We look for the strain along [11-20] under uniaxial stress that gives AlN (wurtzite) a band gap of 4.21 eV, within 0.01 eV. Each run is an LDA (VWN) calculation in FLEUR. The crystal structures were relaxed beforehand with a different method, PBEsol. Runs were possible at a fixed set of settings only. These were -0.75, 0, +0.75 and +1.5 %.

A first calculation at 0 % gives 4.19 eV.

The result is below the target. We need a second point to learn the direction. At +0.75 %, we get 4.14 eV.

The step took us further from the target. So we turn around and try −0.75 %. It yields 4.25 eV.

So the search stops here. The results for −0.75 % and 0 %, which are neighbours, enclose 4.21 eV. Still, neither is within the tolerance. The closer result belongs to 0 %: 4.19 eV. A straight line between the two would meet the target at about −0.25 %.

For reference, the table shows each run from the search above, in the order they were made.

\begin{tabular}{lr}
\hline
strain (\%) & band gap (eV) \\
\hline
0 & 4.19 \\
0.75 & 4.14 \\
-0.75 & 4.25 \\
\hline
\end{tabular}